# Finding the pressure at which PbTe (rock salt) reaches a chosen density

This part asks at which pressure the density of PbTe (rock salt) comes to 8.71 g/cm³, with a tolerance of 0.05 g/cm³. To answer this, calculations were run with PBEsol in VASP 6.6.1. No settings other than 0, 1.5, 3 and 6 GPa can be used in the calculations.

A first run is made at 0 GPa, and it gives 8.31 g/cm³. Because pressure raises the density, and the value at this point is too low, it makes sense to move to 1.5 GPa. This run gave 8.57 g/cm³. The last two results suggest, using a straight line, that the target lies at about 2.3 GPa. The run at 3 GPa, the nearest available setting, gives 8.81 g/cm³. In the end, no setting meets the tolerance. The target of 8.71 g/cm³ is bracketed by the neighbouring settings 1.5 GPa and 3 GPa, of which 3 GPa is closer, giving 8.81 g/cm³. If the result changes linearly between them, the target would be reached at about 2.4 GPa.